### Matching a target minimum direct gap within crystals that contain sodium

Question: which of the 10 crystals that contain sodium reaches a minimum direct gap of 0.756 eV, within 0.080 eV? It is answered by calculating one candidate at a time with PBEsol in VASP 6.6.1. For all candidates, the mean atomic mass is given below:

```
candidate     structure  mean atomic mass (u)
Na2Se      antifluorite                    42
NaZnAs           P4/nmm                    54
Na2Zn2O3       P4_32_12                    32
Na3SbO4           P-43n                    32
NaCuH2O2             Pm                    20
NaPTeH2O3            Cm                    29
NaSbO2             C2/c                    44
NaCaSb           P4/nmm                    62
Na6InAuS4           R-3                    48
Na4BrCl3         P4/mmm                    35
```

Guide for the choice: in earlier results for crystals that contain sodium, the minimum direct gap is mostly smaller where the mean atomic mass is higher.

For NaSbO2, the first candidate, the calculation gives 1.256 eV. That is too high, so a crystal with a higher mean atomic mass comes next: NaZnAs, with a mean atomic mass of 54 u. It gives 0.428 eV. Next comes Na6InAuS4, whose mean atomic mass of 48 u is nearest to 50 u, where a straight line through the last two results reaches the target. It gives 1.039 eV. Final answer: not found. The search aimed at 0.756 eV and was guided by a rule which, with the results in hand, puts the required mean atomic mass between 48 u and 54 u. Every untried candidate lies outside this range. Over the three runs, the closest result was 1.039 eV, for Na6InAuS4.